**Determination of the pressure required for a target lattice parameter b in Hf2Pb2N3F3 (Pmmm)**

The aim was to identify the pressure at which Hf2Pb2N3F3 (Pmmm) has a lattice parameter b of 4.12 Å, within 0.01 Å. To this end, r2SCAN+rVV10 calculations were carried out with the unnamed plane-wave code. Only the settings 0, 4, 8, 12 and 16 GPa could be sampled in the calculations.

The search was started at 0 GPa, where 4.21 Å was found. The value obtained so far was too high. Since pressure usually shortens the lattice parameters, the search moved to 4 GPa, which gave 4.18 Å. A straight line through the last two runs reaches the target at about 12.0 GPa. The nearest available setting, 12 GPa, gave 4.12 Å. The deviation from the target of 4.12 Å is smaller than the tolerance, and the search was stopped at this point.